Among crystals of space group P-4m2, one with the right maximum zone-centre phonon frequency without LO shift

Among 10 crystals of space group P-4m2, we look for one whose maximum zone-centre phonon frequency without LO shift is 683 cm⁻¹, give or take 20 cm⁻¹, using SevenNet-l3i5+D3(BJ) in SevenNet to calculate one candidate after another. What is known in advance is the mean atomic mass of each candidate, given in the following table.

```
candidate	mean atomic mass (u)
HgCdSe2	118
NbAlO4	31
SiGeS4	38
GaInN2	53
Ti2NiPtGe2	82
AlInP2	51
GaInAs2	84
SiPbS4	61
YTaO4	56
Zr3HfS8	59
```

Among crystals of space group P-4m2, a higher mean atomic mass has mostly gone with a lower maximum zone-centre phonon frequency without LO shift in earlier results, and the search uses this to pick candidates.

Calculated first, Ti2NiPtGe2 yields a maximum zone-centre phonon frequency without LO shift of 291 cm⁻¹.

The value falls short, which calls for a lower mean atomic mass. Next comes NbAlO4, with 31 u, and it yields 692 cm⁻¹.

This is the crystal the search was looking for, found after two runs.